For Zr2SiGeO8 (I-4), I want to know at which strain along [001] under uniaxial stress the volume per atom equals 10.049 Å³ to within 0.009 Å³. I run VASP 6.6.1 with PBEsol at a series of settings to find out. Runs are possible only at -3.6, -2.4, -1.2 and 0 %, so the answer has to come from these settings.

My first calculation was at −3.6 %. The result is 9.924 Å³. The value so far was too low. Since stretching a crystal usually gives it more volume, I moved to −2.4 %, on the side this points to, and obtained 9.982 Å³. From a straight line through the two most recent points, the target should be near −1.0 %. Running at −1.2 %, the closest available setting, gives 10.043 Å³. That is close enough to the target of 10.049 Å³, and the search ends here.